Searching crystals of space group R3m for a chosen minimum optical phonon frequency

We had 9 crystals of space group R3m and wanted one with a minimum optical phonon frequency of 74.7 cm⁻¹, give or take 2.0 cm⁻¹. Each candidate took its own PET-OMAD-S calculation in UPET 0.3.1, one after the other.

Here is the volume per atom for each candidate, as known from earlier calculations.

\begin{tabular}{lr}
\hline
candidate & volume per atom (Å³) \\
\hline
Cd5Te4Se & 32.98 \\
GeSnSeS & 22.79 \\
SrAg4SbAs & 21.24 \\
Mg3Cd2Se2S3 & 24.77 \\
InBSbP & 21.44 \\
GaIn3As3P & 26.18 \\
Si7C3 & 13.42 \\
Si5Ge3Sn2 & 23.21 \\
MgCdSe2 & 27.16 \\
\hline
\end{tabular}

We relied on a trend from earlier results for crystals of space group R3m: a larger volume per atom mostly came with a lower minimum optical phonon frequency.

First up was GeSnSeS. Its minimum optical phonon frequency was 68.9 cm⁻¹.

That was too low, so the next crystal had a smaller volume per atom. It was InBSbP, with 21.44 Å³, and it gave 75.5 cm⁻¹.

This was the crystal we wanted, so we stopped there.